### Finding the shear strain between [110] and [001] that gives CaCl2 (fluorite) a specified mean nearest-neighbour distance

This problem asks for the shear strain between [110] and [001] that brings the mean nearest-neighbour distance of CaCl2 (fluorite) to 2.886 Å, within 0.002 Å. Each run is a SevenNet-0 calculation in SevenNet. A run may be performed at each of the settings 0, +1.12, +2.25 and +3.38 %, but at no other setting.

The initial calculation at +2.25 % yields 2.899 Å. The result lies above the target, and one run alone does not indicate the direction of change. A second run at 0 % gives 2.924 Å. Drawing a straight line through the last two points puts the target near +3.4 %. The next run is therefore made at +3.38 %, the nearest available setting, and gives 2.887 Å. This lies within the tolerance of the target value, and no further runs are needed.